The effective electron mass should be 0.43 mₑ, within 0.02 mₑ. Candidates: 16 crystals that contain gallium, calculated in turn with LDA in CP2K.

The candidates and their minimum direct gaps, as found in earlier calculations, are as follows.

| candidate | structure | minimum direct gap (eV) |
|---|---|---|
| Ga2CdS4 | spinel | 1.55 |
| GaSe | P6_3mc | 0.76 |
| Al3GaSb2As2 | Cmm2 | 0.56 |
| ScAlGaN3 | Cm | 3.11 |
| AlGaCu2O4 | P-3m1 | 2.30 |
| Al2GaIn2Sb5 | Imm2 | 0.43 |
| YGaCu2S4 | I-4 | 1.40 |
| AlGa2InSb4 | Pm | 0.30 |
| YScGa2N4 | Cm | 1.44 |
| AlGaB2N4 | Pmm2 | 2.85 |
| GaCuS2 | P6_3/mmc | 0.48 |
| Ga4Sb2PN | I-4 | 0.34 |
| AlGa2SbAs2 | Cm | 0.61 |
| AlGaInN3 | Cm | 1.43 |
| GaInO3 | C2/m | 1.39 |
| AlGaAg2S4 | I-4 | 1.30 |

In earlier results for crystals that contain gallium, minimum direct gap and effective electron mass mostly rise together: a larger minimum direct gap goes with a larger effective electron mass. The next candidate is chosen on that basis.

The first candidate is GaInO3. Its effective electron mass comes out as 0.18 mₑ.

Too low, so a crystal with a larger minimum direct gap is next: AlGaB2N4 (minimum direct gap 2.85 eV). It gives 0.42 mₑ.

The result is close enough to 0.43 mₑ, and the search ends with this crystal.